For SiC (zinc blende), the strain along [111] under uniaxial stress is changed until the uniaxial stress comes to −6.71 GPa, within 2.00 GPa. Method: PET-OMAD-S+D3(BJ). Program: UPET. Runs are available only at -3, -1.5, +1.5 and +3 %.

At +3 %, the first run gives 14.52 GPa. Current value: too high. It is known that more stretching needs more tensile stress. That points to −1.5 %, which gives −7.85 GPa.

This meets the target of −6.71 GPa. No further runs. For exactly −6.71 GPa, interpolation between runs gives about −1.27 %.